**The share of Te replaced by S that brings MgCd3Te2Se2 (Pm) to a chosen band gap**

This search looks for the share of Te replaced by S that gives MgCd3Te2Se2 (Pm) a band gap of 1.64 eV, within 0.04 eV. Each run is a calculation with HSE06@PBE in GPAW 26.7.0. The atomic positions and cells come from an earlier relaxation with PBEsol. Runs were possible at a fixed set of values, namely 0, 25, 50, 75 and 100 %.

The search begins at 0 %, which gives 1.27 eV. The first run sat at one end of the range of settings, and its result came out too low. That leaves settings on one side only. The next run, at 50 %, gives 1.67 eV. The value falls within the tolerance. With two runs, the search is complete.